At what biaxial strain in the (001) plane is the volume per atom of Cd3Ni3Au2 (Pmmm) equal to 15.93 Å³, within 0.01 Å³? We settle this with PBE calculations in the unnamed code. In this set of calculations, runs are possible at -0.8, 0, +0.8 and +1.6 % and nowhere in between.

A first run at 0 % comes out at 16.03 Å³. We are too high at the moment. Recall that stretching a crystal usually gives it more volume. Following that, we try -0.8 % next, which gives 15.93 Å³. This lands close enough to 15.93 Å³, and we stop.